The aim was to find the pressure at which the lattice parameter a of AlRu (CsCl type) reached 2.964 Å, within 0.002 Å. Each run was an MS2 calculation in VASP. Only 0, 3, 6 and 12 GPa were available as settings for the runs.

The search began at 0 GPa, which gave 2.978 Å. The value so far was too high. Since pressure usually shortens the lattice parameters, the next run used 6 GPa, which gave 2.953 Å. A linear estimate from the last two runs put the target at about 3.4 GPa, so the next run was at 3 GPa, the closest setting available. It gave 2.965 Å. This met the target within the tolerance. In all, three runs were made.

The following table records every run described above, in order of execution.

| pressure (GPa) | a (Å) |
|---|---|
| 0 | 2.978 |
| 6 | 2.953 |
| 3 | 2.965 |